Goal: a maximum zone-centre phonon frequency without LO shift of 244.1 cm⁻¹, within 20.0 cm⁻¹, among 14 crystals of space group Pmm2. The maximum zone-centre phonon frequency without LO shift comes from PBEsol calculations in VASP 6.6.1, one candidate at a time.

Earlier calculations provide the volume per atom for all candidates, listed here.

\begin{tabular}{lr}
\hline
candidate & volume per atom (Å³) \\
\hline
CdHgPBr & 29.17 \\
YCuSO & 16.63 \\
CaHgAsI & 38.53 \\
TiCrN2 & 8.56 \\
NaYSO & 22.38 \\
LuGaAsP & 25.49 \\
SnPbSeS & 26.54 \\
HfTi2TaN4 & 10.13 \\
NiRu3 & 12.69 \\
Al2GaBP4 & 17.95 \\
ScCuSeS & 21.87 \\
BaPbPI & 45.53 \\
GaIn3As2P2 & 25.35 \\
Al4SbPN2 & 16.13 \\
\hline
\end{tabular}

Earlier results for crystals of space group Pmm2 show that those with a larger volume per atom mostly have a lower maximum zone-centre phonon frequency without LO shift. This guides the choice of the next candidate.

The calculation for Al4SbPN2, the first candidate, gives 592.9 cm⁻¹.

Since the value is too high, a larger volume per atom is needed. CaHgAsI has 38.53 Å³ and gives 234.7 cm⁻¹.

So this is the crystal that fits the target of 244.1 cm⁻¹. The search ends after two runs.